Here the task is to find, among 13 crystals of space group C222, a crystal with a band gap of 2.19 eV, within 0.20 eV. The band gap is calculated in GPAW with LDA, candidate by candidate.

The candidates and their known mean atomic masses are as follows.

| candidate | mean atomic mass (u) |
|---|---|
| SnC2O6 | 26.5 |
| HfTi3Si8 | 45.6 |
| TaVSi4 | 57.4 |
| ZrHfTi2O8 | 41.1 |
| AlGa5Sb4As2 | 84.4 |
| ZrGe2O6 | 36.9 |
| HfSi2O6 | 36.7 |
| AuPdSn8 | 125.3 |
| Sr3LaSi8 | 52.2 |
| Al8Cu3Ru | 42.3 |
| TiGe2O6 | 32.1 |
| Fe3ReGe8 | 77.9 |
| Zr3HfO8 | 48.3 |

Since earlier results for crystals of space group C222 mostly pair a higher mean atomic mass with a smaller band gap, the candidates are chosen accordingly.

First, ZrGe2O6 is calculated. Its band gap comes out as 4.12 eV. To bring the value down, a crystal with a higher mean atomic mass is needed. Sr3LaSi8, with 52.2 u, gives 0.00 eV. A straight line through the last two results suggests a mean atomic mass near 44.1 u. HfTi3Si8, at 45.6 u, is the nearest remaining candidate and yields 0.00 eV. The result is too low. The next candidate therefore has a lower mean atomic mass: ZrHfTi2O8, at 41.1 u, which gives 2.28 eV. This crystal meets the target, and the search ends after four runs.